The question is which of 13 crystals that contain barium reaches a maximum zone-centre phonon frequency without LO shift of 940 cm⁻¹, with a tolerance of 30 cm⁻¹. SevenNet-0 calculations in SevenNet test one candidate at a time.

The following values of mean nearest-neighbour distance for the candidates come from earlier calculations.

```
candidate      structure  mean nearest-neighbour distance (Å)
BaSrHf2O6          Fm-3m                                 2.26
BaSO4               Cmcm                                 1.70
Ba2TiNbTe6         P-3m1                                 3.01
BaCaZr2O6           Amm2                                 2.18
Ba2TiTaO6         P4/mmm                                 2.19
BaPbI2F2            R-3m                                 3.00
BaZrS3          P6_3/mmc                                 2.75
BaSrTiNbO6         F-43m                                 2.19
BaFeCO2           P4/mmm                                 2.14
Ba2NbFeO6           Amm2                                 2.16
Ba3Ca3InBiO2       P-4m2                                 2.78
Ba3VGa3Si2O14       P321                                 1.87
Ba3ZrNb2O9          Cmmm                                 2.24
```

For crystals that contain barium, earlier results show that the maximum zone-centre phonon frequency without LO shift is mostly lower when the mean nearest-neighbour distance is larger, so the next candidate is chosen with that in mind.

Calculated first, BaSO4 gives a maximum zone-centre phonon frequency without LO shift of 1038 cm⁻¹.

Too high, so the search moves to a larger mean nearest-neighbour distance. BaFeCO2, at 2.14 Å, gives 744 cm⁻¹.

By a straight line through the last two results, the target lies at a mean nearest-neighbour distance of roughly 1.85 Å. Next is Ba3VGa3Si2O14 (1.87 Å), with a result of 948 cm⁻¹.

Its result matches the target of 940 cm⁻¹ within the tolerance, and the search stops after three runs.